## A target band gap among crystals of two elements

Which of 10 crystals of two elements has a band gap of 4.16 eV, within 0.20 eV? Calculations with revPBE in the unnamed plane-wave code are run for one candidate at a time. The table below lists the candidates together with their mean atomic mass, which is already known.

| candidate | mean atomic mass (u) |
|---|---|
| ZrS (rock salt) | 61.64 |
| Li2Se (antifluorite) | 30.95 |
| Ga2O3 (corundum) | 37.49 |
| CeO2 (fluorite) | 57.37 |
| MnSe (rock salt) | 66.95 |
| KCl (CsCl type) | 37.27 |
| HgTe (zinc blende) | 164.09 |
| CdF2 (fluorite) | 50.14 |
| InSb (zinc blende) | 118.29 |
| SiF4 (I-43m) | 20.82 |

Earlier results for crystals of two elements show that the mean atomic mass and the band gap mostly move in opposite directions. This trend guides the choice of candidates.

The search starts with MnSe, which gives 0.00 eV.

The target lies above this value. The next crystal should have a lower mean atomic mass, and SiF4, at 20.82 u, is chosen. Its result is 8.01 eV.

The last two results define a straight line that meets the target at a mean atomic mass near 42.99 u. The candidate Ga2O3, with 37.49 u, comes closest. The calculation gives 2.28 eV.

Fitting a straight line through the last two results points to a mean atomic mass of about 32.02 u. Li2Se is the closest candidate left, at 30.95 u, and gives 3.12 eV.

The search ends without a match. The results so far and the rule that guided the search put the mean atomic mass of the wanted crystal between 20.82 u and 30.95 u. None of the untried candidates falls in that range. The closest result was that of Li2Se, at 3.12 eV.